This search looked for a crystal among 10 crystals of space group Cmmm that contain oxygen whose density came to 5.87 g/cm³ within 0.07 g/cm³, calculating each candidate in turn with PBEsol in Quantum ESPRESSO.

The known values of mean atomic mass for the candidates were:

| candidate | mean atomic mass (u) |
|---|---|
| La4NiCuO8 | 57.56 |
| HfNb2VO8 | 45.27 |
| SnTeO4 | 51.72 |
| YNbO4 | 40.97 |
| GaCuO2 | 41.32 |
| SiTeO4 | 36.61 |
| MoS2O9 | 25.34 |
| Ba2SrTi3O9 | 43.32 |
| GeTeO4 | 44.04 |
| SrZr2PbO6 | 57.33 |

In earlier results for crystals of space group Cmmm that contain oxygen, those with a higher mean atomic mass had mostly shown a higher density. The candidates were selected on this basis. First, HfNb2VO8 was calculated, giving 6.60 g/cm³. The value lay above the target. SiTeO4, with a lower mean atomic mass of 36.61 u, was calculated next and gave 5.55 g/cm³. From the last two results, a straight line gave a mean atomic mass of roughly 39.25 u for the target. YNbO4, with 40.97 u, was nearest among those left and gave 5.20 g/cm³. Contrary to the rule of thumb, YNbO4 gave a result further from the target. The mean atomic mass evidently did not decide everything, and the search continued. A result that low called for a higher mean atomic mass. The next candidate, GeTeO4, with a mean atomic mass of 44.04 u, gave 6.14 g/cm³. A linear estimate through the last two results suggested a mean atomic mass near 43.16 u. The nearest remaining candidate, Ba2SrTi3O9 at 43.32 u, yielded 5.86 g/cm³. This was the crystal that had been looked for, and the search ended.